Search for a target transverse speed of sound among crystals of three elements

This entry documents a search among 9 crystals of three elements for a transverse speed of sound of 4.380 km/s (tolerance 0.080 km/s), evaluating candidates individually with rVV10 in VASP 6.6.1.

Values of mean nearest-neighbour distance from earlier calculations are available for all candidates and are shown here.

| candidate | mean nearest-neighbour distance (Å) |
|---|---|
| BaSiO3 (cubic perovskite) | 2.0821 |
| PdSeS (P2_1/c) | 2.3248 |
| Ge4SeS3 (R3m) | 2.5787 |
| SnPbO3 (cubic perovskite) | 2.2389 |
| GeSnTe2 (P4/mmm) | 3.1538 |
| GeSnS2 (P4/mmm) | 2.8599 |
| BaTiO3 (cubic perovskite) | 2.1852 |
| HfPbO3 (cubic perovskite) | 2.2543 |
| PbZrO3 (cubic perovskite) | 2.2722 |

For crystals of three elements, earlier results indicate that mean nearest-neighbour distance and transverse speed of sound mostly move in opposite directions. Candidates with a larger mean nearest-neighbour distance are therefore expected to have a lower transverse speed of sound.

1. The first candidate is Ge4SeS3, with a transverse speed of sound of 2.333 km/s.
2. Since the result is below target, BaSiO3 is chosen for its smaller mean nearest-neighbour distance of 2.0821 Å. It gives 4.328 km/s.

This crystal is the one that was sought, and the search ends here.